### On the choice of biaxial strain in the (100) plane for a specified band gap in Si2GeSn3N8 (Pm)

Calculations with LDA, carried out in CP2K, are used to find the biaxial strain in the (100) plane at which Si2GeSn3N8 (Pm) has a band gap of 1.42 eV, to within 0.01 eV. The crystal structures had previously been relaxed with r2SCAN. At settings other than -0.75, 0, +0.75 and +1.5 %, no runs could be done.

Starting at 0 %, one obtains 1.46 eV. Being too high, the result calls for a change of setting whose direction is not yet known. The run at -0.75 % gives 1.49 eV. A straight line fitted through the two latest points meets the target near +1.00 %. The closest setting available, +0.75 %, yields 1.42 eV. With this value the tolerance is met, and the search is complete.